This search goes through 11 crystals that contain silver to find one whose refractive index at 589 nm is 4.4, within 0.1. Candidates are run one at a time with HSE06 in VASP 6.6.1.

The following table gives the band gap for each candidate, as obtained in earlier calculations.

```
candidate    structure  band gap (eV)
ZnCuAgSiSe4        I-4            1.5
InAgSe2          I-42d            1.0
AlGaAg2Se4         I-4            1.9
AlGa2Ag3S6        P31c            2.1
Sc2CuAgS4          I-4            2.5
ScAg2SbS4         P2/m            1.0
Mg2InAgS4        I-42m            2.9
ScAg2AsS4         P2/m            0.8
AgNbO3            P4mm            2.8
Mg2GaAgS4        I-42m            3.3
CuAgHgSiSe4        I-4            0.9
```

To choose the next candidate, the workflow relies on earlier results for crystals that contain silver: in these, a larger band gap mostly comes with a lower refractive index at 589 nm.

1. For the first candidate, ZnCuAgSiSe4, the calculation gives 2.8.
2. Too low, so we choose a smaller band gap. The next candidate is ScAg2AsS4 (0.8 eV), which gives 4.4.

This crystal therefore meets the target of 4.4, and the search is complete after two runs.